## Tuning the minimum direct gap of BaO (rock salt) through the pressure

Using VASP 6.6.1 and r2SCAN, we look for the pressure at which the calculated minimum direct gap of BaO (rock salt) equals 2.12 eV, allowing a deviation of 0.01 eV. The set of possible settings is fixed: runs can be made at 0, 1.5, 3 and 6 GPa, but not at any other value.

As a starting point we take 0 GPa, and the result is 2.37 eV. Since the first run already sat at an end of the range and came out too high, the search can only move the other way. 3 GPa gives 2.24 eV. A straight line through the last two runs reaches the target at about 5.8 GPa. The nearest available setting is 6 GPa, and it gives 2.12 eV. The result is within the accepted tolerance, so we can stop.

The following table gathers the runs just described, keeping the order in which they were done.

```json
[
  {"pressure (GPa)": 0, "minimum direct gap (eV)": 2.37},
  {"pressure (GPa)": 3, "minimum direct gap (eV)": 2.24},
  {"pressure (GPa)": 6, "minimum direct gap (eV)": 2.12}
]
```